Here we search for the thickness of a hydrogen-capped film with (110) faces that brings the electron affinity of SiC (zinc blende) to 3.56 eV within 0.04 eV, using AM05 in SIESTA. Before these calculations, the structures had been relaxed with PBEsol, which is not the method used for the values here. The available settings are 6.2, 10.8, 15.4 and 20 Å, and no others can be used for a run.

We start at 10.8 Å and obtain 3.29 eV.

That is too low, and from a single run we cannot tell which way to go. A second run at 20 Å gives 3.54 eV. This is close enough to 3.56 eV, so the search is complete after two runs.